The effective hole mass of HfTi3O8 (C2/m) should come to 3.1 mₑ, within 0.1 mₑ. The question is which strain along [010] under uniaxial stress achieves this. Runs with PBE in SIESTA 5.4.2 are used to find out. The geometries were not relaxed in these runs. They had been relaxed with PBEsol before. Settings are fixed in advance. They are -3, -1.5, 0, +1.5 and +3 %, and runs are possible at these only.

A first calculation at −3 % gives 4.2 mₑ.

Run one sat at the edge of the available settings. It came out too high. The remaining candidates all lie on one side. Next is −1.5 %. Its value is 3.0 mₑ.

The result meets the target of 3.1 mₑ within the tolerance. The search stops after two runs.